Consider Zn2Al3InO8 (Cm). Calculations with PBE in VASP 6.6.1 are used to find the biaxial strain in the (100) plane at which its density equals 5.18 g/cm³, to within 0.02 g/cm³. Only the settings -4.5, -3, -1.5 and 0 % are open to calculation, so the search proceeds over this list alone.

A first calculation at 0 % yields 4.99 g/cm³. At this stage the value is too low. It is known that stretching a crystal usually lowers its density, and so the setting -3 % should bring the value closer to the target. The run gives 5.19 g/cm³. Since this is close enough to the target of 5.18 g/cm³, no further runs are needed.